Which of these 9 point defects in crystals that contain bismuth reaches a maximum gap near the Fermi level of 0.5 eV (within 0.1 eV)? We check one candidate after another with r2SCAN+D3(BJ) calculations in the unnamed plane-wave code. Earlier calculations give the change in volume per atom for each candidate:

| candidate | crystal structure | defect | change in volume (%) |
|---|---|---|---|
| Bi2Te2S | R-3m | I-doped, cell of 35 atoms | 1.316 |
| Bi2Se3 | R-3m | Ca-doped, cell of 35 atoms | -1.083 |
| BiSbTeSe2 | R3m | As-doped, cell of 35 atoms | -1.601 |
| Ti4Bi2O11 | C2/m | Se-doped, cell of 34 atoms | 6.453 |
| Mg3BiSb | P3m1 | In-doped, −0.8% biaxial strain in the (0001) plane, cell of 30 atoms | 0.729 |
| Al4Bi2O9 | Pbam | Se-doped, cell of 30 atoms | 5.552 |
| Bi2S2O | Cmme | Te-doped, cell of 30 atoms | 3.221 |
| Bi2O3 | P31c | Ge-doped, cell of 40 atoms | -0.481 |
| Ag2BiO3 | Pc | Hg-doped, cell of 24 atoms | 2.530 |

In earlier results for point defects in crystals that contain bismuth, the crystals with a larger maximum gap near the Fermi level were mostly the ones with a larger change in volume per atom, so we use the change in volume per atom to guide the search.

1. We start with Se-doped Ti4Bi2O11, which gives 2.3 eV.
2. That is too high. The next candidate, Ge-doped Bi2O3, has a smaller change in volume per atom (-0.481 %) and gives 1.1 eV.
3. The result is above the target, so we move to a smaller change in volume per atom and try As-doped BiSbTeSe2, at -1.601 %. It gives 0.4 eV.

This is close enough to the target of 0.5 eV, so the search ends with this crystal after three runs.